# Screening crystals that contain caesium by band gap

Among 9 crystals that contain caesium, we seek one with a band gap of 2.911 eV, allowing a deviation of 0.060 eV. Each candidate is calculated separately with PBEsol+D3(BJ), using SIESTA. The geometries come from an earlier relaxation with PBE and were kept as they were for the present calculations. Before any calculation of the target property, the mean atomic mass of every candidate was already available, as listed below.

| candidate | structure | mean atomic mass (u) |
|---|---|---|
| CsTlBrF2 | Imm2 | 91.04 |
| CsCuH4SO5 | Cm | 26.05 |
| CsAgH4SO5 | Cm | 29.74 |
| CsLiH4SO5 | Cm | 21.33 |
| CsAlBrF2 | Imm2 | 55.56 |
| CsGaBrF2 | Imm2 | 64.11 |
| Cs2SnPbI6 | P4/mmm | 135.31 |
| CsInBrF2 | Imm2 | 73.13 |
| CsKH4SO5 | Cm | 24.01 |

The choice of candidates followed a trend seen in earlier results for crystals that contain caesium, where a higher mean atomic mass mostly comes with a smaller band gap.

The search starts with Cs2SnPbI6, whose band gap comes out at 0.792 eV.

The result is too low. A crystal with a lower mean atomic mass is chosen next, namely CsGaBrF2, with 64.11 u, and the calculation gives 3.134 eV.

A straight line through the last two results puts the target at a mean atomic mass of about 70.89 u. Of the candidates left, CsInBrF2 comes closest, with 73.13 u, and gives 2.881 eV.

This crystal is the one that was looked for, and the search stopped here.